At which biaxial strain in the (10-10) plane does the mean nearest-neighbour distance of Si5GeC6 (P31m) come to 1.8978 Å, within 0.0006 Å? We answer this with PBE calculations in GPAW. Runs are available at -0.5, 0, +0.5 and +1 % and at no other setting.

The first run, at 0 %, gives 1.9037 Å.

It is known that stretching a crystal usually moves its atoms apart. As the present result is too high, the search continues with −0.5 % and finds 1.8976 Å.

This falls inside the tolerance, and no further run is needed.